**Setting the lattice parameter b of PtSi4 (Ccce) by variation of pressure**

For PtSi4 (Ccce), the pressure is sought at which the lattice parameter b equals 9.7602 Å to within 0.0060 Å. The lattice parameter b is calculated with PET-OMAD-S using UPET. It should be recorded that runs were possible at 0, 2.5, 5 and 7.5 GPa and at no other settings.

The initial run at 0 GPa returned 9.8031 Å. Given that pressure usually shortens the lattice parameters, a value that is too high indicates on which side the next setting should lie. Accordingly, 2.5 GPa was chosen and gave 9.7591 Å. The result agrees with the target of 9.7602 Å within the tolerance, so no further runs are needed. The search took two runs.